## Selecting from crystals that contain aluminium by minimum direct gap

Target: a minimum direct gap of 2.33 eV, tolerance 0.10 eV, among 14 crystals that contain aluminium. The calculations use LAK in VASP 6.6.1 and treat one candidate at a time. All structures were relaxed with PBEsol before these calculations. The table gives the known mean atomic mass of each candidate.

```
candidate  structure  mean atomic mass (u)
AlIn3N4        Pm-3m                  53.4
AlGa2AsP2       P3m1                  50.5
Al4Sb3As         R3m                  68.5
YAlO3           Imma                  32.8
AlGaSbAs          Pm                  73.3
Sc3AlN4         R-3m                  27.2
Al2InN3           Cc                  35.1
TaAlO4          Pbcn                  45.3
SrHfAl2O6     P4/mmm                  41.6
AlIn2SbP2       Imm2                  73.4
AlIn2Sb3        Imm2                 103.7
Al3BAs4         Amm2                  48.9
AlGa3P4          R3m                  45.0
GaAlP2          P3m1                  39.7
```

In crystals that contain aluminium, a higher mean atomic mass usually comes with a smaller minimum direct gap, according to earlier results. The search relies on this.

The search begins with SrHfAl2O6, whose minimum direct gap is 3.35 eV. Since the value is too high, we choose AlIn3N4, whose mean atomic mass is higher at 53.4 u. Its result is 2.33 eV. This is the crystal sought. The search takes two runs in all.